### Screening crystals that contain lanthanum for a target transverse speed of sound

The question is which of 10 crystals that contain lanthanum reaches a transverse speed of sound of 1.6 km/s, within 0.1 km/s. Candidates are calculated one after another using PBE in SIESTA.

Earlier calculations give the mean nearest-neighbour distance of every candidate:

```
candidate,structure,mean nearest-neighbour distance (Å)
LaZrHf2,Pmm2,3.140
LaPtSb,P-6m2,2.916
LaBi,rock salt,3.331
Li2LaIn,Heusler,3.104
Li2LaAl,Heusler,3.037
La2ZnAu,P4/mmm,3.251
Ba2LaNbO6,C2/m,2.199
LaAl3Ag2,P6/mmm,2.830
La3AlC,Pm-3m,2.833
La3AlP,Pm-3m,3.024
```

In crystals that contain lanthanum, mean nearest-neighbour distance is a useful guide, since earlier results mostly pair a larger mean nearest-neighbour distance with a lower transverse speed of sound.

Ba2LaNbO6 is calculated first and gives 2.7 km/s. That is too high, so the next candidate should have a larger mean nearest-neighbour distance: LaPtSb, with 2.916 Å, which gives 1.7 km/s. The search ends here, with this crystal as the answer.